### Screening crystals that contain caesium for formation energy

To find which of 16 crystals that contain caesium has a formation energy of −0.91 eV/atom within 0.07 eV/atom, candidates are calculated singly with PBEsol in ABINIT. For each candidate, the mean atomic mass is known in advance:

| candidate | structure | mean atomic mass (u) |
|---|---|---|
| CsReO4 | I4_1/amd | 63.9 |
| Cs2AgAsCl6 | P4/mmm | 66.1 |
| Cs2HgTeS | Pmc2_1 | 125.2 |
| Cs2AgSbCl6 | P4/mmm | 70.8 |
| CsPbF3 | cubic perovskite | 79.4 |
| CsPbF3 | R3c | 79.4 |
| CsRbSnCl6 | F-43m | 61.1 |
| CsPbBrCl2 | P4/mmm | 98.2 |
| CsSrBr3 | Pnma | 92.0 |
| Cs4Hg2Te3S | Pm | 134.8 |
| Cs4Hg2TeS3 | Pm | 115.7 |
| Cs2SnCl6 | Fm-3m | 66.4 |
| Cs2Sn2I3Cl3 | P-4m2 | 99.0 |
| Cs2HgS2 | Pbam | 106.1 |
| Cs4SnS4 | P-43m | 86.5 |
| CsRb3Se6 | Cm | 86.3 |

The choice among crystals that contain caesium is guided by earlier results. Within crystals that contain caesium, a higher mean atomic mass mostly comes with a higher formation energy. The search starts with Cs2HgTeS, which gives −0.80 eV/atom. With the value too high, the next candidate is Cs4Hg2TeS3, with a lower mean atomic mass (115.7 u). It yields −0.84 eV/atom. The target is met by Cs4Hg2TeS3, at −0.84 eV/atom, after two runs.